At which thickness of a film with (100) faces does the mean nearest-neighbour distance of OsO2 (rutile) come to 1.943 Å, within 0.001 Å? This is determined with PBEsol in VASP 6.6.1. Runs exist for 4.5, 6.7, 8.9 and 11.2 Å and for no other setting.

We start at 6.7 Å, which gives 1.936 Å.

The value is too low. Since a single run gives no direction, a second run follows at 11.2 Å, giving 1.943 Å. This lies within tolerance, so the search stops after two runs.